In this example we have 12 crystals of space group I-42m and want to find one whose band gap is 0.295 eV, within 0.070 eV. The band gap is calculated for one candidate at a time, using PBEsol+D3 in SIESTA 5.4.2.

To guide the search, we use the mean atomic mass, which is already known for every candidate and is listed in the following table.

| candidate | mean atomic mass (u) |
|---|---|
| AlGaTl2Se4 | 103 |
| KAg2PS4 | 52 |
| B4Sb3As | 60 |
| K6ZnCdH10 | 23 |
| Al4Sb3As | 69 |
| Cu2HgSiS4 | 61 |
| Mg2AlCuSe4 | 57 |
| Ga3AlAs4 | 67 |
| KLaSn2O6 | 51 |
| CdAg2SnS4 | 72 |
| Li2CdSnS4 | 47 |
| CdAu2SnS4 | 94 |

Earlier results for crystals of space group I-42m show that those with a higher mean atomic mass mostly have a smaller band gap, and we can use this to guide our choice. The first candidate is Li2CdSnS4, and the calculation gives a band gap of 1.891 eV. This is too high, so we next try a crystal with a higher mean atomic mass: CdAu2SnS4, whose mean atomic mass is 94 u. It gives 0.000 eV. This is too low, so we next try a crystal with a lower mean atomic mass: Al4Sb3As, whose mean atomic mass is 69 u. It gives 1.052 eV. The result is too high. Following our rule, we turn to CdAg2SnS4, which has a higher mean atomic mass of 72 u, and obtain 0.245 eV. Since this result falls within the tolerance, we have found the crystal that matches 0.295 eV, after four runs.